We search for the share of P replaced by As that brings the lattice parameter c of AlB2SbP2 (P3m1) to 9.011 Å. The tolerance is 0.010 Å. All runs use PBEsol in the unnamed plane-wave code. The runs are limited to 0, 25, 50, 75 and 100 %.

The search begins with a run at 100 %, which gives 9.212 Å. The first run at an extreme setting gave a value that was too high. This leaves settings on one side only. We therefore try 50 %. The result is 9.077 Å.

A linear estimate from the last two runs points to about 26 %. We run at 25 %, the closest setting available. The result is 9.007 Å. This result meets the target. The search stops after three runs.